At which biaxial strain in the (001) plane does the volume per atom of Zr2Ag (I4/mmm) come to 21.450 Å³, within 0.020 Å³? Calculations with PET-OMat-S in UPET are used to answer this. Only the settings -0.75, 0, +0.75 and +1.5 % were available for the runs.

A first run is made at 0 % and gives 21.509 Å³. With the value too high, the choice of the next setting follows from the fact that stretching a crystal usually gives it more volume. It is −0.75 %, with a result of 21.409 Å³. None of the settings meets the tolerance. The results for −0.75 % and 0 %, which are neighbours, lie on either side of 21.450 Å³. Closest is −0.75 % with 21.409 Å³, and linear interpolation between the two places the target near −0.44 %.